For ScIn3 (Cu3Au type), the biaxial strain in the (111) plane giving a mean nearest-neighbour distance of 3.22 Å, within 0.01 Å, is located through PET-OMat-S calculations in UPET 0.3.1. The answer must come from runs at -1.5, -1, -0.5 and 0 %, since these are the only settings that can be computed.

Starting at -0.5 % gives 3.20 Å.

The current value is too low, and stretching a crystal usually moves its atoms apart. The search therefore moves to 0 %. The result there is 3.22 Å.

With this result inside the tolerance, the search ends. It took two runs.